The task is to find, among 8 crystals of space group Pm that contain sulfur, a crystal whose formation energy is −0.342 eV/atom to within 0.020 eV/atom. Candidates are computed one by one with PET-MAD-S 1.6+D3(BJ) in UPET. For each candidate the mean atomic mass is known in advance, as shown in the following table.

\begin{tabular}{lr}
\hline
candidate & mean atomic mass (u) \\
\hline
In8Te3Se3S2 & 100.15 \\
Mo4Se3S5 & 65.08 \\
Hg4Se3S & 133.92 \\
Zn4Se3S & 66.31 \\
Zr3SnSe6S2 & 77.53 \\
Cd4Se3S & 89.83 \\
Cd3HgSe2S2 & 94.99 \\
Bi4Sb4TeSe6S5 & 104.23 \\
\hline
\end{tabular}

Earlier results for crystals of space group Pm that contain sulfur show that those with a higher mean atomic mass mostly have a higher formation energy. This guides the choice of the next candidate.

1. The search begins with In8Te3Se3S2, which gives −0.597 eV/atom.
2. The value is below the target, so we turn to a crystal with a higher mean atomic mass. For Bi4Sb4TeSe6S5, at 104.23 u, the result is −0.350 eV/atom.

The search is therefore over: this crystal meets the requirement.